A screen of crystals of space group Pmm2 by Young's modulus

The question addressed here is which of 10 crystals of space group Pmm2 reaches a Young's modulus of 161.39 GPa, allowing a deviation of 3.00 GPa. Candidates were calculated singly with EAM in LAMMPS.

The table below gives, for each candidate, the mean nearest-neighbour distance obtained in earlier calculations.

```
candidate,mean nearest-neighbour distance (Å)
Fe3Ni4Pd4Pt,2.546
Co2Ni2Cu3Pd,2.517
CuPtMo2,2.731
Ni6PdPt,2.502
TiAl3,2.822
Fe2CoPt,2.554
Cu2AgAu,2.703
AgPtMo2,2.788
Fe3Co4Pd4Pt,2.598
FeCo7,2.502
```

In earlier results for crystals of space group Pmm2, crystals with a larger mean nearest-neighbour distance have mostly shown a lower Young's modulus. This observation is used to choose among the candidates.

1. The value obtained for Fe2CoPt, the starting candidate, is 116.61 GPa.
2. The value lies below the target. Ni6PdPt, whose mean nearest-neighbour distance is smaller at 2.502 Å, is therefore calculated next and gives 161.80 GPa.

This is the crystal that was looked for, and the search concludes after two runs.